The question is at which strain along [001] under uniaxial stress the volume per atom of LaTiAlPbO6 (F-43m) reaches 11.37 Å³, within 0.01 Å³. I answered it with PBEsol calculations in VASP 6.6.1. Only 0, +1, +2 and +3 % are available as settings for the runs, so intermediate values can't be checked directly.

The first setting tried is +2 %, which gives 11.47 Å³. The current value is too high, and stretching a crystal usually gives it more volume. That makes +1 % the sensible next step. It gave 11.42 Å³. Going by a straight line through the previous two points, the target should be near 0.0 %. At 0 %, the nearest setting on offer, the result is 11.38 Å³. That's within the tolerance, so the search is done.